Pressure needed for LaInSb (I4_1md) to reach a target mean nearest-neighbour distance

For LaInSb (I4_1md), the pressure was sought at which the mean nearest-neighbour distance equalled 3.0411 Å to within 0.0020 Å. All runs used PBE in the unnamed plane-wave code. No runs could be made outside the settings 0, 0.5, 1, 1.5 and 2 GPa.

At 0 GPa, the initial run yielded 3.0645 Å. It was known that pressure usually brings the atoms closer together. As the current value was too high, the search moved to 1 GPa, which gave 3.0423 Å. This satisfied the target value, 3.0411 Å, within the tolerance. The search was stopped after two runs.